# Finding the biaxial strain in the (0001) plane that gives Ga4SeS3 (P3m1) a chosen strain normal to the plane

Our task is to find the biaxial strain in the (0001) plane at which Ga4SeS3 (P3m1) has a strain normal to the plane of 0.4 %, within 0.1 %. Calculations with PBE+D3(BJ), run in VASP 6.6.1, will answer it. Only the settings -1.6, -0.8, +0.8 and +1.6 % are open to calculation, and no values in between can be tried.

The first run, at +1.6 %, gives -0.8 %.

So far the value is too low. Physics gives a clear hint here: a crystal that is stretched in a plane usually gets thinner across it. Following that hint, we move to -0.8 % and obtain 0.4 %.

The search is finished, since this value is close enough to 0.4 %. It took two runs.